Selection of crystals of space group P3m1 that contain sulfur by density

The search seeks, among 10 crystals of space group P3m1 that contain sulfur, one with a density of 5.43 g/cm³ to within 0.10 g/cm³, calculating each candidate in turn with MACE-MPA-0 in MACE. The mean atomic mass of each candidate is already known:

```
candidate,mean atomic mass (u)
Hg6TeSe2S3,132.11
Mg2Mn4SeS5,42.30
CdPbS2,95.93
Zn2SnS3,57.61
Cd2PbSeS2,95.85
MnZnS2,46.11
Zn6TeSe4S,72.32
Mg2BeSeS2,33.45
MgSnPbS3,74.40
Li4SO3,13.48
```

Candidates are selected according to a trend among crystals of space group P3m1 that contain sulfur: earlier results show that a higher mean atomic mass mostly goes with a higher density.

1. The first candidate, Mg2BeSeS2, gives a density of 2.57 g/cm³.
2. To raise the result, CdPbS2, with a higher mean atomic mass of 95.93 u, is calculated next: 5.18 g/cm³.
3. Since the value is too low, Hg6TeSe2S3 follows, with its higher mean atomic mass of 132.11 u. The result is 7.30 g/cm³.

The results so far and the search rule place the sought crystal at a mean atomic mass between 95.93 u and 132.11 u, but none of the remaining candidates falls in this range. The closest result, 5.18 g/cm³, was obtained for CdPbS2.